Task: find which of 13 crystals that contain potassium has an effective hole mass of 1.81 mₑ, within 0.07 mₑ. The effective hole mass is calculated for one candidate at a time, with SCAN in VASP 6.6.1.

The table lists the band gap for each candidate, from earlier calculations.

\begin{tabular}{lrr}
\hline
candidate & structure & band gap (eV) \\
\hline
K3SbTe4 & I-43m & 0.552 \\
KAgCl2 & P-3m1 & 3.118 \\
KAlSiO4 & P6\_3 & 5.173 \\
K2TeO3 & P-3 & 3.811 \\
K2Be2SbAs & P-6m2 & 0.759 \\
KScSiO4 & P6\_3 & 4.743 \\
KLaHf2O6 & Amm2 & 4.065 \\
KPbBr3 & Pnma & 3.605 \\
KScZr2O6 & Pmm2 & 3.453 \\
KLuZr2O6 & Pmm2 & 4.158 \\
KScZr2O6 & Amm2 & 3.910 \\
KLaZr2O6 & Amm2 & 3.757 \\
KAgI2 & P-3m1 & 2.755 \\
\hline
\end{tabular}

In earlier results for crystals that contain potassium, band gap and effective hole mass mostly rise together. A larger band gap points to a larger effective hole mass. The next candidate is picked on that basis.

First candidate: KScSiO4. Its effective hole mass is 2.75 mₑ. Too high, so we look for a smaller band gap. KAgI2 has 2.755 eV. It gives 0.87 mₑ. A linear estimate puts the target at about 3.749 eV in band gap. The nearest candidate left is KLaZr2O6, with 3.757 eV. Result: 1.42 mₑ. By a straight line through the last two results, the target lies near 4.468 eV in band gap. KLuZr2O6 is closest at 4.158 eV. It gives 2.59 mₑ. Linear estimate from the last two results: band gap near 3.891 eV. Closest remaining candidate: KScZr2O6 (Amm2), at 3.910 eV. Result: 1.80 mₑ. This is the crystal in question, and the search is done.